The question here is which of 11 crystals that contain tin reaches a maximum zone-centre phonon frequency without LO shift of 138.3 cm⁻¹, give or take 20.0 cm⁻¹. We calculated the maximum zone-centre phonon frequency without LO shift one candidate at a time, using MACE-MPA-0 in MACE 0.3.16. From earlier calculations we already know the mean nearest-neighbour distance for every candidate. These values are shown here:

```
candidate   structure  mean nearest-neighbour distance (Å)
NiAuSn2         P-31m                                2.690
HfRuSn2O6      P4/mmm                                2.168
InSn3           I-42d                                3.063
KLaSn2O6       P4/mmm                                2.208
TiSn3Te4S4       C2/m                                2.647
Si5Sn2Pb           Cm                                2.495
AgPd2Sn       Heusler                                2.820
GeSnTeSe          R3m                                2.853
TiMn2SnO6          R3                                2.026
ZnCdSn2O4          Pm                                2.112
SiGeSn2O8        Cmm2                                1.887
```

To pick candidates, we used a trend from earlier results for crystals that contain tin. There, a larger mean nearest-neighbour distance mostly comes with a lower maximum zone-centre phonon frequency without LO shift. The first candidate is ZnCdSn2O4, and its maximum zone-centre phonon frequency without LO shift comes out as 455.2 cm⁻¹. This is too high, so next we tried a crystal with a larger mean nearest-neighbour distance: TiSn3Te4S4, whose mean nearest-neighbour distance is 2.647 Å. It gives 277.0 cm⁻¹. From a straight line through the last two results, the target lies at a mean nearest-neighbour distance of about 3.063 Å. The nearest candidate left is InSn3, with 3.063 Å, giving 124.7 cm⁻¹. This matches 138.3 cm⁻¹ within the tolerance, so the search is over.